**Matching a target transverse strain in Hf2TiVO8 (P2) through the strain along [010] under uniaxial stress**

Using MACE-MPA-0 in MACE, I searched for the strain along [010] under uniaxial stress at which Hf2TiVO8 (P2) has a transverse strain of -0.460 %, within 0.100 %. As for the grid, it covers -2.4, -1.2, +1.2 and +2.4 % and nothing in between, since no other settings could be run.

Starting at +2.4 %, the result is -0.965 %. Here the physics helps: a crystal that is stretched in one direction usually shrinks across it. With the current value too low, the search moves to +1.2 %, giving -0.491 %. Close enough: the result is within tolerance, and two runs were needed in total.